From a set of 12 crystals of the CdI2 type, a crystal with an elastic constant C44 of 30.57 GPa is sought, with a tolerance of 4.00 GPa. The elastic constant C44 is computed for one candidate at a time using r2SCAN in the unnamed code. The following table gives the mean nearest-neighbour distance of each candidate, taken from previous calculations.

| candidate | mean nearest-neighbour distance (Å) |
|---|---|
| Nb2Si | 2.532 |
| Ag2F | 2.465 |
| NbMo2 | 2.754 |
| Ga2Au | 2.675 |
| Nb2B | 2.259 |
| SrSi2 | 2.674 |
| Ta2Nb | 2.837 |
| NbRe2 | 2.722 |
| Li2F | 2.015 |
| TiW2 | 2.721 |
| Hf2C | 2.274 |
| TiMo2 | 2.693 |

In earlier results for crystals of the CdI2 type, those with a larger mean nearest-neighbour distance have mostly shown a higher elastic constant C44. The search makes use of this relation when selecting candidates.

1. The search begins with SrSi2. Its elastic constant C44 is calculated to be 46.52 GPa.
2. The value lies above the target. The search therefore moves to Nb2Si, whose mean nearest-neighbour distance of 2.532 Å is smaller, and obtains 70.88 GPa.
3. Contrary to expectation, the result for Nb2Si is further from the target. The mean nearest-neighbour distance alone does not account for the behaviour, and the search continues. As the result is too high, a candidate with a smaller mean nearest-neighbour distance is taken next. For Hf2C (2.274 Å), the calculation gives 28.46 GPa.

This crystal is therefore the one sought, and the search ends after three runs.